Adjusting the biaxial strain in the (001) plane to reach a target minimum direct gap in TiSnPb2O6 (P4mm)

At which biaxial strain in the (001) plane does the minimum direct gap of TiSnPb2O6 (P4mm) reach 1.81 eV? We allow a tolerance of 0.02 eV and find the answer with LDA calculations in CP2K. These calculations did not relax the structures themselves. The structures had already been relaxed with PBEsol. Before we look for an answer, keep in mind that calculations can only be run at a fixed set of settings, namely -1, 0, +1 and +2 %.

To start, we run the calculation at 0 %. It gives 2.01 eV. We are too high so far. A single run does not show which way to go, so a second run at +2 % is needed. It gives 1.81 eV. We have reached 1.81 eV within the tolerance, and the search ends here.